Search over biaxial strain in the (001) plane for the maximum zone-centre phonon frequency without LO shift of WMo (Cmme)

Target: a maximum zone-centre phonon frequency without LO shift of 160 cm⁻¹ for WMo (Cmme), to within 1 cm⁻¹. Variable: biaxial strain in the (001) plane. Calculations: SevenNet-0, SevenNet. Calculations are available only at -1.6, -0.8, 0, +0.8 and +1.6 %.

The first run, at 0 %, gives 162 cm⁻¹. The value exceeds the target. One run does not show which way to go, so the next is at -0.8 %, giving 171 cm⁻¹.

That step went the wrong way, so the setting is changed to the other side, +1.6 %. Result: 154 cm⁻¹. By a linear estimate from the two latest runs, the target lies at about +0.75 %. The run is made at +0.8 %, the nearest possible setting, and gives 156 cm⁻¹. No setting meets the tolerance. The neighbouring settings 0 % and +0.8 % bracket the target 160 cm⁻¹, but neither result is close enough. The closest is 0 %, with 162 cm⁻¹. Linear interpolation between the two results reaches the target at about +0.27 %.